The task is to find a crystal with an ionisation energy of 5.24 eV, within 0.10 eV, among 10 films with (110) faces. Each candidate is calculated separately with PBE in CP2K. Previous calculations supply the mean nearest-neighbour distance for all candidates. They are listed below.

```
candidate      crystal structure    film  mean nearest-neighbour distance (Å)
ZnO(110)             zinc blende   9.8 Å                                 1.95
HfSnS4(110)                 Imma   5.2 Å                                 2.42
BP(110)              zinc blende   9.5 Å                                 1.93
CsTlBrCl(110)               P4mm   6.9 Å                                 3.12
CaO(110)               rock salt  10.2 Å                                 2.31
BaS(110)               rock salt  15.7 Å                                 3.15
AlAs(110)            zinc blende  10.1 Å                                 2.46
YScInN3(110)                I4mm   9.5 Å                                 2.26
AgInTe2(110)               I-42d   9.1 Å                                 2.79
TaAlO4(110)                 C2/m   3.6 Å                                 1.85
```

Among films with (110) faces, a larger mean nearest-neighbour distance has in earlier results mostly gone together with a lower ionisation energy. The search draws on this tendency.

1. A first calculation for TaAlO4(110) gives an ionisation energy of 7.32 eV.
2. The next candidate, AgInTe2(110), has a larger mean nearest-neighbour distance of 2.79 Å, since the last result was too high. It gives 5.19 eV.

This meets the target of 5.24 eV within the tolerance. The crystal sought has been found after two runs.